At which share of Mg replaced by Zn does the mean nearest-neighbour distance of Mg2SeS (I-42d) reach 2.349 Å, within 0.006 Å? PET-OMAD-S calculations in UPET answer this. The available settings are 0, 25, 50, 75 and 100 %, and no others.

At 0 %, the first result is 2.481 Å. Since the first run, at an extreme setting, came out too high, the search can only move in one direction. 25 % is next and yields 2.409 Å. A straight line through the last two results points to roughly 46 %. We take 50 %, the nearest setting available, and get 2.389 Å. From a straight line through the last two points, the target lies at about 100 %. At 100 %, the nearest available setting, the run gives 2.353 Å. That meets the target 2.349 Å within the tolerance. Search complete after four runs.